Among 11 crystals that contain ruthenium, we seek a mean nearest-neighbour distance of 2.575 Å, within 0.010 Å. Each trial is one PET-OMat-S calculation in UPET.

The candidates, with their known mean atomic mass:

| candidate | structure | mean atomic mass (u) |
|---|---|---|
| Mn6PtRuN2 | P4/mmm | 65.4 |
| Hf2NiRu | Heusler | 129.2 |
| CoRu4 | P-3m1 | 92.6 |
| NiIrRu2Si8 | P2/m | 56.5 |
| NiRuSi4 | R-3m | 45.4 |
| CoRu3 | P-6m2 | 90.5 |
| Al2CuRu3 | P-3m1 | 70.1 |
| CoRuSi2Ge2 | R-3m | 60.2 |
| Nd2Fe3Ru3Si4 | P2/m | 72.6 |
| Sc3Al3Ga2Ru | P-62m | 50.7 |
| AlCoCuRu | P4mm | 62.6 |

Guide: in earlier results for crystals that contain ruthenium, the mean nearest-neighbour distance is mostly larger where the mean atomic mass is higher.

1. The first candidate is NiRuSi4, with a mean nearest-neighbour distance of 2.382 Å.
2. This is too low, so a crystal with a higher mean atomic mass comes next: Al2CuRu3, with a mean atomic mass of 70.1 u. It gives 2.570 Å.

This crystal meets the tolerance and ends the search.